Target: a mean nearest-neighbour distance of 2.004 Å for ScGa3In2N6 (Cm), within 0.002 Å. I vary the share of Ga replaced by Al and calculate with PBE, using the unnamed code. My choice is limited to 0, 33.3, 66.7 and 100 %.

I begin with 100 % and get 1.980 Å. Since the first run sat at an extreme setting and gave too low a value, only one direction is left to search. The next run used 66.7 %. It gave 1.985 Å. The last step went the right way, only not far enough. At 33.3 % the result is 2.004 Å. This is close enough to 2.004 Å. The search ends after three runs.

All runs described above are listed below in the order I made them.

```
share replaced (%)  mean nearest-neighbour distance (Å)
100                                               1.980
66.7                                              1.985
33.3                                              2.004
```